Search over biaxial strain in the (0001) plane for a target volume per atom in BaSrZr2O6 (R3m)

This record follows a search for the biaxial strain in the (0001) plane that brings the volume per atom of BaSrZr2O6 (R3m) to 14.73 Å³, within 0.03 Å³. All runs used PBEsol in VASP. Results can be looked up for the settings 0, +0.75, +1.5 and +2.25 %, but not for any intermediate setting.

Starting at 0 %, we obtain 14.41 Å³.

At this point the result is too low. It is known that stretching a crystal usually gives it more volume. The search therefore continues with +1.5 %, and the value becomes 14.66 Å³.

From a linear estimate based on the last two runs, the target should lie at about +1.92 %. Running at +2.25 %, the closest available setting, gives 14.79 Å³.

For the settings available, 14.73 Å³ cannot be hit. It lies between the results of the neighbouring settings +1.5 % and +2.25 %, and neither is within the tolerance. The nearest result is 14.79 Å³, from +2.25 %. Drawing a straight line between the two gives about +1.90 % for the target.

The runs described so far are summarised below, in the order in which they were made.

| strain (%) | volume per atom (Å³) |
|---|---|
| 0 | 14.41 |
| 1.5 | 14.66 |
| 2.25 | 14.79 |